The question was which of 14 films that contain bismuth would reach a surface energy of 0.559 J/m², to within 0.030 J/m². To answer it, the surface energy was calculated for one candidate after another with SevenNet-l3i5, using SevenNet. From earlier calculations, the mean nearest-neighbour distance of every candidate was already known. These values are listed below.

| candidate | crystal structure | film | mean nearest-neighbour distance (Å) |
|---|---|---|---|
| Na3Bi(0001) | P6_3/mmc | 9.6 Å | 3.162 |
| GaBiTeO6(11-20) | P312 | 5.2 Å | 1.919 |
| AuBiO3(010) | Ama2 | 6.6 Å | 2.051 |
| GaNi2Bi(010) | Pmc2_1 | 18.0 Å | 2.470 |
| AgSnBi(11-20) | R-3m | 9.0 Å | 2.849 |
| InNi2Bi(100) | Pmn2_1 | 6.0 Å | 2.578 |
| PdBi2(010) | C2/m | 6.4 Å | 2.785 |
| NaBiTe2(11-20) | R-3m | 9.0 Å | 2.984 |
| Mn2BiSb(11-20) | P-6m2 | 6.3 Å | 2.750 |
| K2BiSbTe4(010) | C2/m | 6.7 Å | 3.161 |
| InBi(100) | P4/nmm | 12.4 Å | 3.144 |
| Al2GaBi3(010) | Imm2 | 20.2 Å | 2.768 |
| NaBiO2(001) | C2/c | 4.8 Å | 2.158 |
| TlBiSeS(100) | C2/m | 22.6 Å | 2.947 |

For films that contain bismuth, earlier results had shown that a larger mean nearest-neighbour distance mostly went with a lower surface energy. The next candidate was chosen with this in mind.

I started with NaBiO2(001), which gave 0.245 J/m². The value was too low. The next candidate therefore had a smaller mean nearest-neighbour distance: GaBiTeO6(11-20), with 1.919 Å, which gave 0.889 J/m². From a straight line through the last two results, the target corresponded to a mean nearest-neighbour distance of about 2.041 Å. Among the candidates left, AuBiO3(010) was nearest at 2.051 Å. Its result was 0.585 J/m². Since this was close enough to 0.559 J/m², this crystal was the one looked for and the search ended after three runs.